At which biaxial strain in the (001) plane does the mean nearest-neighbour distance of BaSrTi2O6 (Fm-3m) reach 2.1419 Å, to within 0.0020 Å? We answer this with PBEsol calculations in Quantum ESPRESSO. Runs are possible only at the following settings: -2.4, -1.2, 0, +1.2 and +2.4 %.

At 0 %, the first result is 2.1321 Å. The value so far is too low. Since stretching a crystal usually moves its atoms apart, the next run uses +1.2 %, which gives 2.1368 Å. A straight line through the last two runs reaches the target at about +2.5 %. The nearest available setting is +2.4 %, which gives 2.1423 Å. That is within the tolerance, which ends the search after three runs.